The task: find the biaxial strain in the (010) plane at which the strain normal to the plane of Ba2SiO4 (Pnma) comes to 1.1 %, within 0.1 %. The runs use rigid-ion Morse in LAMMPS 22 Jul 2025. Only a limited set of settings is available. It consists of -1.5, -0.75, +0.75 and +1.5 %.

We start at +1.5 %. The result is -1.1 %. We know that a crystal that is stretched in a plane usually gets thinner across it. The current value is too low. This points to -0.75 % as the next setting. The result is 0.5 %.

Draw a straight line through the last two results. It hits the target at about -1.59 %. We run the nearest setting, -1.5 %, and get 1.1 %. That is close enough to 1.1 %. The search stops after three runs.